Control of the change in volume per atom of Ba2TiPbO6 (P4/mmm) by pressure

The target is a change in volume per atom of -6.75 % ± 0.20 % for Ba2TiPbO6 (P4/mmm). The required pressure is found from SevenNet-0 runs in SevenNet. Calculations are available only at 2.5, 5, 7.5 and 10 GPa.

A first calculation at 2.5 GPa yields -2.00 %. The opening run at an extreme setting came out too high, which leaves settings on one side only. At 5 GPa, the value is -3.78 %. A straight line through the last two runs reaches the target at about 9.2 GPa. The nearest available setting, 10 GPa, gives -6.77 %. This meets the target of -6.75 % within tolerance, ending the search after three runs.

The table below lists every run in chronological order.

| pressure (GPa) | change in volume (%) |
|---|---|
| 2.5 | -2.00 |
| 5 | -3.78 |
| 10 | -6.77 |